Screening crystals of space group R3m that contain phosphorus by maximum zone-centre phonon frequency without LO shift

The question is which of these 12 crystals of space group R3m that contain phosphorus has a maximum zone-centre phonon frequency without LO shift of 399.00 cm⁻¹, within 5.00 cm⁻¹. The maximum zone-centre phonon frequency without LO shift is calculated with SevenNet-l3i5 in SevenNet 0.13.0, one candidate at a time.

Earlier calculations already provide the bulk modulus of all candidates:

| candidate | bulk modulus (GPa) |
|---|---|
| AlGa2In2P5 | 61.2 |
| AlGa6As4P3 | 64.9 |
| In5As4P | 49.8 |
| In4SbAs2P | 43.9 |
| In5As2P3 | 53.3 |
| In2Pd3PCl | 64.0 |
| GaB3Sb2P2 | 97.2 |
| Ga5AsP4 | 69.1 |
| Al3Ga2Sb2P3 | 62.9 |
| AlIn3Bi2P2 | 40.4 |
| Ga5As2P3 | 65.9 |
| Al5As2P3 | 79.3 |

The choice follows a trend seen in earlier results for crystals of space group R3m that contain phosphorus: those with a higher bulk modulus mostly have a higher maximum zone-centre phonon frequency without LO shift as well. First up is GaB3Sb2P2. Its maximum zone-centre phonon frequency without LO shift comes out at 814.58 cm⁻¹. Too high. The next candidate is In5As4P, whose bulk modulus is lower at 49.8 GPa, and it gives 311.30 cm⁻¹. Drawing a straight line through the last two results gives a bulk modulus of roughly 58.1 GPa. The closest remaining match is AlGa2In2P5 at 61.2 GPa, with a result of 396.52 cm⁻¹. This is close enough to 399.00 cm⁻¹, and the search ends here after three runs.